Our task is to find the pressure at which P (Pm-3m) has a Fermi velocity of 17.00 ×10⁵ m/s, within 0.02 ×10⁵ m/s. Calculations with r2SCAN, run in the unnamed plane-wave code, will answer it. We did not relax the structures with the same method: that step had already been done with r2SCAN+D3(BJ). The choice is restricted to 0, 2.5, 5 and 10 GPa, since these are the only settings at which a run can be made.

The search opens with a run at 0 GPa, which gives 16.57 ×10⁵ m/s. Starting at an end of the range gave a value that was too low. That leaves a single direction to search in, and the next choice is 5 GPa. It yields 16.84 ×10⁵ m/s.

A straight line through the last two runs reaches the target at about 8.0 GPa. The nearest setting available is 10 GPa, which gives 17.01 ×10⁵ m/s. This meets the tolerance, and no further runs are needed.